Using PBE in GPAW, we searched for the thickness of a film with (111) faces at which the band gap of BaF2 (fluorite) equalled 6.098 eV within 0.008 eV. Calculations were limited to the settings 3.6, 7.2, 10.9 and 14.5 Å.

A first run was made at 3.6 Å. It gave 5.636 eV. With the first run at the end of the available range and its result too low, every remaining candidate lay on one side. We took 10.9 Å next and obtained 6.079 eV. The direction was right, though the step was too small. A run at 14.5 Å, further along, gave 6.099 eV. This fell within the tolerance, so the search was complete after three runs.